Looking through crystals of space group P4/nmm for a given maximum zone-centre phonon frequency without LO shift

The question is which of 16 crystals of space group P4/nmm reaches a maximum zone-centre phonon frequency without LO shift of 1263 cm⁻¹ within 20 cm⁻¹. Each candidate gets its own r2SCAN calculation in the unnamed plane-wave code.

I already have the mean atomic mass for all candidates, as follows.

| candidate | mean atomic mass (u) |
|---|---|
| NaAuTe | 115.85 |
| SrCuSeF | 62.28 |
| KCdSb | 91.09 |
| MoSiGe | 65.55 |
| LiMgSb | 51.00 |
| ZrCoP2 | 53.03 |
| AgPt | 151.48 |
| LiNiBC | 22.11 |
| LiMgBi | 80.08 |
| TaNbC2 | 74.47 |
| NaZnGe | 53.67 |
| PbIF | 117.70 |
| BaIF | 94.41 |
| PtRh | 149.00 |
| LuTiSi | 83.64 |
| MgAlSi | 26.46 |

Among crystals of space group P4/nmm, a higher mean atomic mass has mostly gone with a lower maximum zone-centre phonon frequency without LO shift in earlier results, so I let that guide which candidate to try.

My first calculation is for PtRh. The result is 233 cm⁻¹.

The result is too low. Next is LiNiBC, whose mean atomic mass is lower at 22.11 u, and it gives 1259 cm⁻¹.

So this is the one, found after two runs.